Pressure and the density of ZrWSi2 (Pmmm)

Calculations with PBEsol in SIESTA 5.4.2 show at which pressure the density of ZrWSi2 (Pmmm) comes to 8.87 g/cm³, within 0.02 g/cm³. Only the settings 0, 3, 6 and 9 GPa are available for runs.

First, a run at 0 GPa. It gives 8.70 g/cm³. A value that is too low calls for a change of setting. Since pressure raises the density, the change went toward 3 GPa. This gave 8.86 g/cm³. This meets the target of 8.87 g/cm³ within the tolerance. The search ends after two runs.